Target: a volume per atom of 14.672 Å³ ± 0.020 Å³ for Si2GeO6 (C222). Runs with rigid-ion Morse in LAMMPS 22 Jul 2025 vary the biaxial strain in the (010) plane until the target is met. Runs are possible only at -1.6, -0.8, 0, +0.8 and +1.6 %.

We start at 0 % and get 14.888 Å³. The current result is too high. It is known that stretching a crystal usually gives it more volume. This points to -1.6 %, which gives 14.670 Å³. The run at -1.6 % gives 14.670 Å³, close enough to 14.672 Å³. That ends the search after two runs.